We're searching for the share of As replaced by Sb that gives AlAs (zinc blende) a density of 4.027 g/cm³, plus or minus 0.020 g/cm³, by running SevenNet-0 in SevenNet at several settings. Runs exist for 0, 25, 50, 75 and 100 %. Those are the only settings we can pick from.

Our first setting is 25 %, and it gives 3.780 g/cm³. The result is too low. To find out which direction helps, we make a second run at 75 %, which comes out at 4.013 g/cm³. This result is within the tolerance, which ends the search.